## How the strain along [100] under uniaxial stress can be chosen to give HfSiO4 (I4_1/amd) a required band gap

In this example we ask at which strain along [100] under uniaxial stress the band gap of HfSiO4 (I4_1/amd) reaches 5.002 eV, within 0.007 eV. We answer the question with calculations using optB88-vdW in SIESTA. Before these calculations were made, the structures were relaxed with PBE. The available settings are limited to 0, +1.2, +2.4 and +3.6 %, and the answer must be sought among these.

The first run, at +1.2 %, gives 5.101 eV. This is too high. Since a single run does not tell us in which direction to go, we make a second run at 0 %, which gives 5.148 eV. A linear estimate from the last two runs places the target near +3.7 %. The closest setting we can use is +3.6 %, and there the result is 5.006 eV. With this result the target is met within the tolerance. In total the search required three runs.